We have 10 crystals of space group Pmm2 that contain oxygen and want the one whose minimum direct gap is 2.864 eV, give or take 0.030 eV. Using SCAN in VASP, we compute the minimum direct gap candidate by candidate. The geometries come from an earlier relaxation with r2SCAN. The mean atomic mass is already known for every candidate, as listed below.

```
candidate,mean atomic mass (u)
HfTi2Pb3O9,69
ZrHf2TiO8,52
Zr3TiO8,37
Ba3HfTi2O9,55
BaSrZr2O6,50
Ti2SnPb3O9,65
Ba2SrTi3O9,43
Ta3NbO10,57
Sr2HfTiO6,50
ZrTi2Pb3O9,64
```

The choice is guided by earlier results for crystals of space group Pmm2 that contain oxygen, in which those with a higher mean atomic mass mostly have a smaller minimum direct gap. Starting with Ti2SnPb3O9, we get 2.491 eV. Too low, so we move to a lower mean atomic mass and try Ta3NbO10 (57 u), which gives 2.873 eV. That matches 2.864 eV within the tolerance, so this crystal is our answer.